The aim is to find which of 11 crystals that contain platinum has a density of 15.9 g/cm³, within 0.4 g/cm³. The density is calculated for one candidate at a time with PBE in VASP 6.6.1.

The table below lists each candidate together with its mean atomic mass, which is already known.

```
candidate           mean atomic mass (u)
PtAs (zinc blende)                135.00
GaPt (I-4m2)                      132.40
Pt3Se2 (P4/mmm)                   148.64
Pd3PtSe8 (P-1)                     95.51
PtMo2Te2 (P4/mbm)                 128.44
Pt2Te (I4/mcm)                    172.59
Pt2C3 (P-3m1)                      85.24
PdPt2Se6 (R-3)                    107.82
Pt3Ir4 (P-3m1)                    193.45
PtSn (NiAs type)                  156.90
SrPtB4 (P4/mmm)                    54.32
```

Earlier results for crystals that contain platinum show that a higher mean atomic mass mostly goes with a higher density. This tendency guided the choice of candidates.

For the first candidate, PtMo2Te2, the density comes out as 10.9 g/cm³. Since the result is too low, PtSn is chosen next for its higher mean atomic mass of 156.90 u. Its calculated value is 12.5 g/cm³. This result is too low, so a crystal with a higher mean atomic mass is taken next: Pt3Ir4, with 193.45 u. It gives 21.4 g/cm³. A straight line through the last two results puts the target at a mean atomic mass of about 170.86 u. Of the remaining candidates, Pt2Te comes nearest, with 172.59 u, and gives 14.4 g/cm³. The search ended without a result. On the evidence of the computed values and the rule that guided the selection, the sought crystal would have a mean atomic mass between 172.59 u and 193.45 u, but none of the remaining untried candidates falls within that range. The closest value obtained was that of Pt2Te, at 14.4 g/cm³.